## Finding the strain along [001] under uniaxial stress that gives Sr2MnCoO5 (P4/mmm) a chosen volume per atom

Calculations with PBE in VASP are used to find out at which strain along [001] under uniaxial stress the volume per atom of Sr2MnCoO5 (P4/mmm) equals 12.726 Å³, within 0.010 Å³. Only the following settings are available for runs: -1.2, 0, +1.2 and +2.4 %.

At 0 %, the starting point, the result is 12.552 Å³. The value so far is too low. Since stretching a crystal usually gives it more volume, the next setting should be +2.4 %. The run at +2.4 % gives 12.726 Å³. Since this is within the tolerance, the search is finished after two runs.